**Finding the pressure that gives Ni4Si3Ge (P2_1) a chosen mean nearest-neighbour distance**

At which pressure does the mean nearest-neighbour distance of Ni4Si3Ge (P2_1) reach 2.261 Å, within 0.001 Å? Calculations with PBEsol in VASP answer this. Calculations are available only at the following settings: 0, 2, 4, 6 and 8 GPa.

At 0 GPa, the first calculation gives 2.279 Å. The value so far is too high. Since pressure usually brings the atoms closer together, the next setting should lie on the side this indicates, so we try 2 GPa. It gives 2.273 Å. A linear estimate from the last two runs puts the target at about 6.0 GPa. The nearest setting we can use is 6 GPa, and it gives 2.261 Å. The result lies within the tolerance, so no further runs are needed.

For reference, the runs described above are collected in the following table, in the order they were carried out.

```json
[
  {"pressure (GPa)": 0, "mean nearest-neighbour distance (Å)": 2.279},
  {"pressure (GPa)": 2, "mean nearest-neighbour distance (Å)": 2.273},
  {"pressure (GPa)": 6, "mean nearest-neighbour distance (Å)": 2.261}
]
```